Question: at which biaxial strain in the (001) plane does the density of MnCo2Ni2Pt2Ru (P4/mmm) reach 12.710 g/cm³, within 0.020 g/cm³? Calculations with PBE in the unnamed code answer it. Only the settings -3.6, -2.4, -1.2 and 0 % are available for runs.

At -2.4 % the first run gives 12.846 g/cm³. -1.2 % is chosen next, because the value is too high and stretching a crystal usually lowers its density. It gives 12.716 g/cm³. That is within the tolerance. The search stops here, after two runs.